**Selecting from films that contain scandium by surface energy**

The aim is to find, among 12 films that contain scandium, one with a surface energy of 0.606 J/m² (tolerance 0.090 J/m²). Each candidate is calculated in turn with PET-OMat-S in UPET.

The mean nearest-neighbour distance of each candidate is known from earlier calculations and listed below.

| candidate | crystal structure | film | mean nearest-neighbour distance (Å) |
|---|---|---|---|
| Sc4AlInN6(010) | C2/m | 9.4 Å | 2.0749 |
| ScN(110) | rock salt | 6.3 Å | 2.0761 |
| ScSe(001) | rock salt | 5.4 Å | 2.7076 |
| Sc3CoC4(100) | Immm | 8.4 Å | 1.8397 |
| Sc4AlN5(100) | C2/m | 9.1 Å | 2.0594 |
| SrScSi4(100) | I-4m2 | 6.3 Å | 2.5486 |
| Sc3RuC4(100) | Immm | 4.9 Å | 1.8486 |
| Sc2AlIn2N5(100) | C2/m | 13.7 Å | 2.1536 |
| Sc2Te2Se(11-20) | P-6m2 | 4.4 Å | 2.7020 |
| Sc3Cd(0001) | P6_3/mmc | 15.6 Å | 3.1228 |
| ScSnSe2I(100) | I-4m2 | 9.0 Å | 2.6696 |
| Sc4InN5(001) | I4/m | 6.8 Å | 2.2130 |

Among films that contain scandium, a larger mean nearest-neighbour distance has mostly gone with a lower surface energy in earlier results. The choice follows this. For ScSnSe2I(100), the first candidate, the result is 0.137 J/m². Since the value is too low, we pick SrScSi4(100) with its smaller mean nearest-neighbour distance (2.5486 Å) and obtain 0.650 J/m². This lies close enough to the target of 0.606 J/m², which makes this crystal the answer.